The aim is to find the strain along [100] under uniaxial stress at which the uniaxial stress of Si2GeN4 (Pm) reaches −2.0 GPa, within 0.4 GPa. Calculations with PBEsol in VASP are used to answer this. Only the settings -1.6, -0.8, +0.8 and +1.6 % were available for the runs.

We start at +1.6 %, where the calculation yields 4.4 GPa.

At this point the result is too high. It is known that more stretching needs more tensile stress. This points the search toward −0.8 %, where the value is −1.9 GPa. Since this falls within the tolerance, the search is finished.